# Which of the crystals that contain tin has the wanted minimum direct gap

Here's a search through 9 crystals that contain tin for a minimum direct gap of 2.42 eV (tolerance 0.10 eV). Each minimum direct gap is an HSE06@PBE calculation in GPAW 26.7.0, done one candidate at a time. The structures themselves come from an earlier relaxation with r2SCAN, not with the method used here.

The mean atomic mass is already known for every candidate:

| candidate | structure | mean atomic mass (u) |
|---|---|---|
| CsRbSnI5F | Imm2 | 110.07 |
| Cs4SnPb3Br12 | Im-3m | 111.54 |
| Zr2SnPb3O9 | Cmmm | 71.12 |
| SiGeSn2O8 | R3m | 38.84 |
| BaAl2SnO6 | I-42m | 40.60 |
| Mg2GeSnO4 | Cm | 37.99 |
| Si2GeSnO8 | P3m1 | 31.29 |
| ZnSnAsP | Cc | 72.50 |
| Al2SnPbO6 | I-42m | 47.59 |

Looking at earlier results for crystals that contain tin, those with a higher mean atomic mass tend to have a smaller minimum direct gap. I used that to pick candidates.

Starting with SiGeSn2O8, the calculated minimum direct gap is 4.40 eV. That's too high, so next is a crystal with a higher mean atomic mass: ZnSnAsP, at 72.50 u. It gives 1.02 eV. Too low means going to a lower mean atomic mass. For BaAl2SnO6 (mean atomic mass 40.60 u) the result is 2.35 eV. It's within the tolerance, so this is the one. Total: three runs.